Density of Al2CuRh (P4mm) as a function of biaxial strain in the (001) plane: locating a target value

The question addressed here is which biaxial strain in the (001) plane gives Al2CuRh (P4mm) a density of 6.31 g/cm³, to within 0.02 g/cm³. Runs are carried out with PBE in GPAW. Calculations can be run only at the following settings: -2, -1, 0, +1 and +2 %.

The first run, at 0 %, gives 6.47 g/cm³. It is known that stretching a crystal usually lowers its density. With the present value too high, the search therefore moves to +2 %, which returns 6.31 g/cm³. The result is within tolerance, which concludes the search.